The goal is to find, among 14 crystals of space group Cm that contain platinum, a crystal whose Debye temperature is 268 K to within 4 K. The Debye temperature was computed with EAM in LAMMPS 22 Jul 2025, candidate by candidate. Known mean atomic mass for all candidates:

\begin{tabular}{lr}
\hline
candidate & mean atomic mass (u) \\
\hline
CoPd2Pt & 116.71 \\
CoCu5Pt & 81.68 \\
Ni2PdPt2 & 122.79 \\
NiCu2Pt & 95.22 \\
Cu4AgPt & 92.86 \\
Al5CoPt & 55.56 \\
Cu3AgPt & 98.72 \\
TaAgPt3 & 174.81 \\
Fe6CoNi2Pd2Pt & 76.61 \\
NiPt3W & 165.55 \\
Co2CuPt & 94.12 \\
CoNiPt2 & 126.95 \\
NiPd2Pt2 & 132.34 \\
NiCu3Pt2 & 106.58 \\
\hline
\end{tabular}

The earlier results for crystals of space group Cm that contain platinum point to a trend: a higher mean atomic mass mostly goes along with a lower Debye temperature. That's what guides the choice here.

Ni2PdPt2 comes first, at 273 K. That's above the target. Next is CoNiPt2, whose mean atomic mass is higher at 126.95 u, and it gives 269 K. This one meets the target of 268 K, so the search ends here after two runs.